We search 10 films that contain selenium for one with an electron affinity of 4.06 eV, within 0.04 eV, computing candidates one by one with WC in GPAW 26.7.0. Structural relaxation was done separately, with PBE.

From earlier calculations, the band gap of every candidate is already known:

```
candidate          crystal structure                    film  band gap (eV)
PbSe(001)                  rock salt                  12.4 Å          0.925
ZnSe2(110)                      Pa-3                   9.0 Å          0.807
Li3PSe2S2(100)               P-42_1m                  15.4 Å          1.796
KNaSe(001)                      Pnma                   8.8 Å          1.819
SiSnSeO3(100)                      –  9 Å, Se at the surface          0.455
Si5Se2O8(0001)                     –  9 Å, Se at the surface          2.356
CdSe(10-10)                 wurtzite                   3.8 Å          1.868
Pb2SeS(110)                   P4/mmm                  12.2 Å          1.039
Ti3Se2O4(001)                      –  7 Å, Se at the surface          0.542
GeSn2Te2Se(11-20)               P3m1                   6.5 Å          0.629
```

Guiding the search is a trend seen earlier in films that contain selenium, whose members with a larger band gap mostly show a smaller electron affinity. For PbSe(001), the first candidate, the result is 3.67 eV. With the result too low, we turn to GeSn2Te2Se(11-20), which has a smaller band gap (0.629 eV). Result: 4.05 eV. That matches the target of 4.06 eV, and the search among crystals stops here.